**Identifying a crystal with a given minimum direct gap among crystals that contain tungsten**

Objective: one of 14 crystals that contain tungsten with a minimum direct gap of 1.22 eV, to within 0.04 eV. Method: HSE06@PBE in GPAW 26.7.0, one candidate per run. The calculations used structures relaxed at the rev-vdW-DF2 level. The following table lists the known mean atomic mass of each candidate.

\begin{tabular}{lr}
\hline
candidate & mean atomic mass (u) \\
\hline
W2TeS3 (Pmn2\_1) & 98.58 \\
WMo3Te3Se5 (P3m1) & 104.11 \\
W2TeSe3 (Pmn2\_1) & 122.03 \\
WMo3Se4S4 (Pm) & 76.32 \\
W3MoTe4Se4 (Pm) & 122.81 \\
WMoO6 (Amm2) & 46.97 \\
WMo3Te5Se3 (P3m1) & 112.22 \\
WMo3Te5S3 (Pm) & 100.49 \\
W2Mo2Te7Se (Pm) & 127.65 \\
W2TeSe3 (C2/m) & 122.03 \\
W2SeS3 (P3m1) & 90.47 \\
W4Te7S (Cm) & 138.38 \\
WMo3Te8 (P-6m2) & 124.37 \\
WO2 (P6\_3/mmc) & 71.95 \\
\hline
\end{tabular}

The selection is guided by earlier results for crystals that contain tungsten: in these, the minimum direct gap mostly falls as the mean atomic mass rises.

Initial candidate: W2TeSe3 (C2/m), with 1.57 eV. The next candidate, W4Te7S, has a higher mean atomic mass of 138.38 u, chosen because the last result was too high. Its result is 1.18 eV. This crystal meets the criterion. The search ends after two runs.